This search looks for the strain along [0001] under uniaxial stress at which the minimum direct gap of HfSiC2 (P3m1) comes to 1.850 eV, within 0.030 eV, using HSE06@PBE in GPAW 26.7.0. The crystal structures come from a prior relaxation with PBEsol. We can run calculations only at -2, -1, 0, +1 and +2 %.

Starting at 0 %, the calculation gives 2.104 eV.

The value lies above the target. A single run gives no direction, so we try -2 % next and obtain 2.350 eV.

The last two runs, joined by a straight line, point to roughly +2.1 %. At +2 %, the nearest available setting, the result is 1.842 eV.

The target of 1.850 eV is met within the tolerance, so no further run is needed.